Picking out one of the crystals that contain tungsten by its longitudinal speed of sound

The question is which of 12 crystals that contain tungsten reaches a longitudinal speed of sound of 8.913 km/s, give or take 0.100 km/s. Each candidate gets its own PET-OMat-S calculation in UPET.

Earlier calculations give us the mean nearest-neighbour distance for each candidate, listed here:

| candidate | structure | mean nearest-neighbour distance (Å) |
|---|---|---|
| W3SiC4 | P-43m | 1.94 |
| WSi3O8 | C2/m | 1.82 |
| Co6W | I4/mmm | 2.48 |
| HfWN2 | Imm2 | 2.22 |
| Hf6Ga2W | P-62m | 2.83 |
| Nb2W2As3P5 | Cm | 2.50 |
| WSiGe | Cm | 2.63 |
| CrWMo2N4 | P-3m1 | 2.14 |
| ZrWN2 | Imm2 | 2.21 |
| V2WMo | Heusler | 2.67 |
| ScVW | Imma | 2.79 |
| Ta5WC6 | C2/m | 2.22 |

In crystals that contain tungsten, the trend from earlier results is that the longitudinal speed of sound is mostly lower where the mean nearest-neighbour distance is larger. We'll let that guide the choice.

Our first calculation is for Hf6Ga2W, and it gives 3.608 km/s. Since the result is below the target, we pick WSi3O8 with its smaller mean nearest-neighbour distance of 1.82 Å. That gives 8.861 km/s. This one meets the target of 8.913 km/s within the tolerance, which makes it the crystal we were after.